## Adjustment of share of Pb replaced by Sn to reach a specified net spin moment per atom for FePdPb4 (I422)

This search addresses the share of Pb replaced by Sn at which FePdPb4 (I422) attains a net spin moment per atom of 0.362 μB (tolerance 0.010 μB), using the unnamed code at the PBEsol level. No settings other than 0, 25, 50, 75 and 100 % were available for the calculations.

The first run, at 50 %, gives 0.315 μB. The result is too low. Since a single run does not indicate which direction to take, a further calculation at 25 % is made, yielding 0.365 μB. The target of 0.362 μB is thus met within the tolerance, and no further runs were required. The setting corresponding to exactly 0.362 μB is estimated by interpolation at roughly 26.5 %.